We are looking for a crystal with a density of 6.7 g/cm³, within 0.1 g/cm³, among 14 crystals that contain oxygen. The density of each candidate is calculated with SevenNet-l3i5 in SevenNet, one by one.

Each candidate's mean atomic mass is known in advance, as the table shows:

| candidate | structure | mean atomic mass (u) |
|---|---|---|
| HfSi2SnO8 | I-4m2 | 40 |
| MgV2SnO8 | Amm2 | 31 |
| BaSr2Zr3O9 | P4/mmm | 49 |
| Hf2SiGeO8 | Immm | 49 |
| CaSc2SnO6 | R3 | 34 |
| PbZrO3 | Pnma | 69 |
| Sr2MnCoO6 | Fm-3m | 39 |
| NaLaTiO4 | I4mm | 39 |
| ZnSnO3 | C2/m | 46 |
| ScTa2AlO8 | P2 | 47 |
| Ba2ScHfO6 | Fm-3m | 59 |
| NbSiO4 | Cmmm | 31 |
| Y3GaCu4O8 | C2/m | 45 |
| Zn4GaCuO6 | P2/m | 41 |

The choice is guided by a pattern seen earlier in crystals that contain oxygen. Those whose mean atomic mass is higher mostly have a higher density. PbZrO3 goes first, and its density comes out at 7.9 g/cm³. The result is above the target, so we turn to a crystal with a lower mean atomic mass, namely Ba2ScHfO6 (59 u), which gives 6.6 g/cm³. So this is the crystal we set out to find, and it took two runs to get there.